Li2MoGeO6 (R-3): reaching a target band gap by varying the pressure

For Li2MoGeO6 (R-3), we look for the pressure that brings the band gap to 2.735 eV, allowing a tolerance of 0.005 eV. Each run is an r2SCAN calculation in VASP. Keep in mind that runs are possible at 0, 2, 4, 6 and 8 GPa and at no other settings.

We start with 2 GPa and obtain 2.724 eV.

We are too low so far, but one point alone does not show the direction. A run at 0 GPa gives 2.698 eV.

The last step went the wrong way, so we try 6 GPa, on the other side. This gives 2.772 eV.

The results at 2 GPa and 6 GPa bracket the target. A run at 4 GPa, in between, gives 2.750 eV.

The search ends without a matching setting. The settings 2 GPa and 4 GPa are neighbours, and the target of 2.735 eV lies between their results, but neither result falls within the tolerance. The closer of the two is 2 GPa, with 2.724 eV. A straight line between the two results would reach the target at about 2.8 GPa.